Among 12 crystals of space group R3m, I looked for one with an elastic constant C13 of 153 GPa to within 5 GPa, running PET-OMAD-S in UPET on one candidate after the other. The table lists the mean nearest-neighbour distance for each candidate, as obtained in earlier calculations.

| candidate | mean nearest-neighbour distance (Å) |
|---|---|
| Zn2SeS | 2.3490 |
| GePbTeSe | 2.9181 |
| Li2Cd4AuPt | 2.7446 |
| AlIn4P5 | 2.4868 |
| Cd2SeS | 2.5504 |
| Ta4B3 | 2.2420 |
| ZnSnAsP | 2.4485 |
| TaNbVC2 | 2.1269 |
| MgZn4Hg3S8 | 2.3659 |
| Hg2SeS | 2.5685 |
| YSc4In2N7 | 2.2710 |
| Hg5Te2Se2S | 2.6660 |

Earlier results for crystals of space group R3m show that those with a larger mean nearest-neighbour distance mostly have a lower elastic constant C13. That guides the choice of the next candidate.

1. For Hg2SeS, the first candidate, the result is 38 GPa.
2. Too low. The next candidate is TaNbVC2, whose mean nearest-neighbour distance is smaller at 2.1269 Å, and it gives 151 GPa.

The value is acceptably close to 153 GPa, which makes this crystal the answer.